### Which of the crystals of space group P4/mmm has the maximum zone-centre phonon frequency without LO shift we want

The task is to find, among 11 crystals of space group P4/mmm, a crystal with a maximum zone-centre phonon frequency without LO shift of 682 cm⁻¹, to within 20 cm⁻¹, calculating one candidate at a time with PET-OMAD-S in UPET. We already know the mean atomic mass of all the candidates:

```json
[
  {"candidate": "Cu4BN2Cl", "mean atomic mass (u)": 41.06},
  {"candidate": "Ti2CuRu", "mean atomic mass (u)": 65.09},
  {"candidate": "HfAlC2", "mean atomic mass (u)": 57.37},
  {"candidate": "Al6CuAg", "mean atomic mass (u)": 41.66},
  {"candidate": "Al7Sn", "mean atomic mass (u)": 38.45},
  {"candidate": "NbW3", "mean atomic mass (u)": 161.11},
  {"candidate": "Ti2NbRu3", "mean atomic mass (u)": 81.97},
  {"candidate": "CuAu", "mean atomic mass (u)": 130.26},
  {"candidate": "NaLiLa2Se4", "mean atomic mass (u)": 77.95},
  {"candidate": "Ti2RuMo", "mean atomic mass (u)": 73.19},
  {"candidate": "Ti2GeSnS6", "mean atomic mass (u)": 47.94}
]
```

So, going by earlier results for crystals of space group P4/mmm, a higher mean atomic mass mostly means a lower maximum zone-centre phonon frequency without LO shift, and that is how the candidate is chosen.

Beginning with NaLiLa2Se4, we get a maximum zone-centre phonon frequency without LO shift of 170 cm⁻¹. Since that is too low, Cu4BN2Cl, with a lower mean atomic mass of 41.06 u, is next. Result: 1410 cm⁻¹. The linear estimate from the last two results is a mean atomic mass of about 62.72 u. Of those left, Ti2CuRu is nearest, with 65.09 u, and it comes out at 315 cm⁻¹. A straight line through the last two results puts the target at a mean atomic mass of about 57.04 u. Among the candidates left, HfAlC2 comes nearest with 57.37 u, and it gives 687 cm⁻¹. So the search stops here, since this crystal is the one we were after, found after four runs.